Goal: find the thickness of a film with (110) faces that gives SiTe2 (I-42d) an electron affinity of 4.147 eV, to within 0.020 eV. Method: PBEsol in VASP. Only 6.7, 11.1, 15.5 and 20 Å can be used as settings.

Starting at 20 Å gives 4.548 eV. The first run used the setting at one end of the range, and its value came out too high. Only settings on one side remain, so 11.1 Å is next. It gives 4.500 eV. The value moved the right way. It is still short of the target. At 6.7 Å, further on, it is 4.147 eV. The tolerance is met, and no further run is needed.

For reference, the full list of runs follows. They are in the order they were done.

```
thickness (Å),electron affinity (eV)
20,4.548
11.1,4.500
6.7,4.147
```